Here there are 14 crystals that contain selenium, and the goal is the one whose minimum direct gap comes to 0.25 eV, within 0.04 eV. Each candidate is calculated separately with rev-vdW-DF2, using VASP.

From earlier calculations we already know the mean nearest-neighbour distance of each candidate, which is listed here:

```
candidate,structure,mean nearest-neighbour distance (Å)
Ga3SbTe4Se2,Pm,2.651
W2Mo2TeSe7,P3m1,2.561
Zr2Sn2Se7S,P3m1,2.696
ZrSnSe3S,P3m1,2.673
W2Te3Se,C2/m,2.644
Bi2TeSeS,C2/m,2.929
W2TeSe3,Pmn2_1,2.578
Zn2TeSe,R3m,2.517
NaAgSe,P4/nmm,2.819
WMo2Se6,Cm,2.540
Tl3AsSeS2,Cm,2.626
Zr4Se5S3,P3m1,2.630
ZnPb4Se4S,I4mm,2.771
Bi2SeO2,R3m,2.522
```

Earlier results for crystals that contain selenium show that a larger mean nearest-neighbour distance mostly goes with a smaller minimum direct gap, and we use that to pick the next candidate.

The first candidate is ZnPb4Se4S, with a minimum direct gap of 0.73 eV. The result is too high, so a crystal with a larger mean nearest-neighbour distance comes next: Bi2TeSeS, with a mean nearest-neighbour distance of 2.929 Å. It gives 0.18 eV. We're below the target, so we pick NaAgSe, whose mean nearest-neighbour distance of 2.819 Å is smaller. That gives 0.22 eV. With that result, close to 0.25 eV, this crystal is the one the search was looking for.